The aim was to find the strain along [010] under uniaxial stress at which the uniaxial stress of AlIn5As6 (Cm) reached -0.8 GPa, within 0.1 GPa. This was determined by calculations with PET-OMAD-S in UPET. The calculations were restricted to -2, -1, +1 and +2 %, and no other settings were available.

At +2 %, the initial calculation yielded 1.3 GPa. The current value was too high, and because more stretching needs more tensile stress, the search turned to the side this implied. At +1 % the result was 0.7 GPa.

Although the previous step moved towards the target, it fell short, and a run at -1 % followed. The result was -0.7 GPa. This value satisfied the tolerance set for the target, and the search finished after three runs in total.

The table below lists each of these runs in the order in which it was performed.

```
strain (%)  uniaxial stress (GPa)
2                             1.3
1                             0.7
-1                           -0.7
```